The goal is a volume per atom of 20.082 Å³ for ZnS (wurtzite), within 0.060 Å³. We vary the biaxial strain in the (11-20) plane and calculate each setting with Stillinger-Weber in LAMMPS 22 Jul 2025. We can run the calculations only at -3, -1.5, 0, +1.5 and +3 %.

Starting at 0 %, we obtain 19.749 Å³. So far the result is too low. We know that stretching a crystal usually gives it more volume, so the next run uses +1.5 % and gives 20.043 Å³. That is close enough to the target of 20.082 Å³, and the search ends.